## Strain along [110] under uniaxial stress needed for a target Fermi velocity in NiSi2 (fluorite)

At which strain along [110] under uniaxial stress does the Fermi velocity of NiSi2 (fluorite) reach 6.76 ×10⁵ m/s, within 0.01 ×10⁵ m/s? Calculations with r2SCAN in VASP answer this. The crystal structures were relaxed with PBEsol before these calculations. Values are available at -3, -2, -1 and 0 %. Other settings have no entries.

At -2 %, the first run gives 6.60 ×10⁵ m/s. This is too low. One run does not show which way to go, so a second run is made at -3 %. It gives 6.51 ×10⁵ m/s.

A linear estimate from the last two runs gives about -0.2 %. We run at the nearest setting, 0 %, and get 6.77 ×10⁵ m/s. The result is within the tolerance, so no further run is needed.